For LuAgSi (P-62m), the shear strain between [1-100] and [11-20] is varied until the mean nearest-neighbour distance comes within 0.001 Å of 2.697 Å, with each setting calculated in GPAW at the PBEsol level. Calculations can be performed only at 0, +1.12, +2.25 and +3.38 %.

Starting at 0 %, the first result is 2.702 Å. The first run was made at the extreme setting of the range, and the value obtained there was too high. Only settings on one side remain, so +1.12 % is run next. It gives 2.696 Å. The target is thereby met within the tolerance, so no further runs are made. For a result of exactly 2.697 Å, interpolation between the runs gives a setting of approximately +0.93 %.